We determine the pressure at which the lattice parameter a of Mg3Zn2O5 (I4/mmm) reaches 2.9093 Å, within 0.0080 Å, using rigid-ion Morse calculations in LAMMPS. Calculations are available only at 0, 5, 10 and 20 GPa.

At 5 GPa, the first calculation yields 2.9521 Å. It is known that pressure usually shortens the lattice parameters. As the result was too high, the search moved to 20 GPa and obtained 2.8900 Å. With the target bracketed by 5 GPa and 20 GPa, the next calculation is at 10 GPa, yielding 2.9290 Å. The target of 2.9093 Å lies between the results for 10 GPa and 20 GPa, which are neighbouring settings, but neither is within the tolerance. The closer one is 20 GPa, with 2.8900 Å. Linear interpolation between the two reaches the target at about 15.1 GPa.